The task is to find which of 15 crystals that contain magnesium has a minimum direct gap of 7.0 eV, to within 0.1 eV. We work through the candidates one by one. The calculations use G0W0@PBE in ABINIT 10.8.3. The relaxation of the structures was done beforehand, with PBE+D3(BJ).

Below is the known mean atomic mass for each candidate.

| candidate | structure | mean atomic mass (u) |
|---|---|---|
| Mg2IBr3 | P3m1 | 69.20 |
| MgCl2 | P-4m2 | 31.74 |
| Mg2BrCl3 | P3m1 | 39.14 |
| MgI2 | CdI2 type | 92.70 |
| MgZnCl4 | P2/m | 38.58 |
| MgIBr | P3m1 | 77.04 |
| MgBr2 | CdI2 type | 61.37 |
| MgCl2 | fluorite | 31.74 |
| MgCl2 | Pmma | 31.74 |
| MgH2O2 | P-3m1 | 11.66 |
| MgHgCl4 | P-4m2 | 61.12 |
| MgCl2 | CdI2 type | 31.74 |
| MgCdPI | P3m1 | 73.65 |
| MgCdCl4 | P2/m | 46.42 |
| MgCl2 | Cmcm | 31.74 |

Among crystals that contain magnesium, a higher mean atomic mass mostly goes with a smaller minimum direct gap. This is known from earlier results. It guided my choice.

First we calculate MgCl2 (CdI2 type). It gives 8.2 eV.

The result is above the target. The next candidate should have a higher mean atomic mass. We choose MgCdCl4, at 46.42 u. It gives 6.1 eV.

From the last two results, a straight line suggests a mean atomic mass near 40.13 u. We take Mg2BrCl3, whose mean atomic mass is 39.14 u. The result is 7.0 eV.

The value is close enough to 7.0 eV. This crystal is the answer.